At what strain along [1-100] under uniaxial stress does the band gap of Ga2O3 (R-3c) reach 4.441 eV, to within 0.007 eV? In this example we answer that question with HSE06@PBE calculations in GPAW. These calculations start from crystal structures that had been relaxed with another method, namely PBEsol. You cannot pick any setting you like, though. A run can be carried out at -1.5, -0.75, 0, +0.75 and +1.5 % only.

Starting at +0.75 %, we obtain 4.351 eV. Since the result is too low and one point tells us nothing about the direction, we add a run at +1.5 %. This gives 4.305 eV. A linear estimate from the last two runs points to about -0.72 %. The nearest setting we can use is -0.75 %, and it gives 4.423 eV. Since the last step did not go far enough, we carry on in the same direction to -1.5 % and obtain 4.444 eV. That falls within the tolerance, and the search is complete.